# How to find the pressure that gives CuGe4Te2Se3 (I4mm) a wanted mean nearest-neighbour distance

We want to find the pressure at which CuGe4Te2Se3 (I4mm) has a mean nearest-neighbour distance of 2.627 Å, allowing 0.001 Å either way. Each run is a calculation with PET-OMat-S in UPET 0.3.1. Runs are available at 0, 1, 2, 3 and 4 GPa and at no other settings.

Starting at 2 GPa, the calculation returns 2.633 Å.

Our current value is too high. Because pressure usually brings the atoms closer together, the next run uses 3 GPa, and the result is 2.627 Å. That is within the tolerance, and no further runs are needed.